The task is to find the biaxial strain in the (001) plane at which the density of Ge2SiN4 (Cc) reaches 5.06 g/cm³, within 0.01 g/cm³. This is answered by calculations with PET-OMat-S in UPET 0.3.1. The settings for which runs can be made are limited to -1.5, -1, -0.5 and 0 %. Values between or beyond these cannot be calculated.

A first run is made at 0 %. It gives 4.95 g/cm³. The current value is too low. It is known that stretching a crystal usually lowers its density, so the search continues with -0.5 %, which yields 4.99 g/cm³. Taking the last two runs and assuming a straight line, the target is expected near -1.37 %. The nearest possible setting is -1.5 %, and it gives 5.06 g/cm³. The target is thus met within the tolerance, and the search concludes after three runs.